# Using the biaxial strain in the (001) plane to bring the mean nearest-neighbour distance of Zr3Ti3In2C2 (P-4m2) to a chosen value

We wanted to find the biaxial strain in the (001) plane at which Zr3Ti3In2C2 (P-4m2) had a mean nearest-neighbour distance of 2.3854 Å, give or take 0.0009 Å. For that we ran PBE in VASP. Only the settings 0, +0.75, +1.5 and +2.25 % are admissible for the calculations.

We opened with a run at 0 %. It returned 2.3728 Å. At this point the value was too low. We knew that stretching a crystal usually moves its atoms apart, so we moved to +0.75 %, which gave 2.3788 Å. A straight line through the last two runs reached the target at about +1.57 %. The nearest setting available was +1.5 %, and it gave 2.3849 Å. So we had hit the target within the tolerance and stopped.